The lattice parameter a of NbIr3 (Cu3Au type) is to be brought to 3.8630 Å, within 0.0020 Å. The required share of Ir replaced by Co is found by runs with r2SCAN, done in the unnamed code. Runs are possible only at 0, 4.17, 8.33 and 16.67 %.

First, 4.17 % is tried. It gives 3.8901 Å. This is too high. From one run, the direction is not known. So a second run is made at 0 %. It gives 3.8993 Å.

From a linear estimate, the target is expected near 16.5 %. So 16.67 % is used, as the closest setting. The result is 3.8627 Å. This lies within the tolerance of the target. The search is finished after three runs.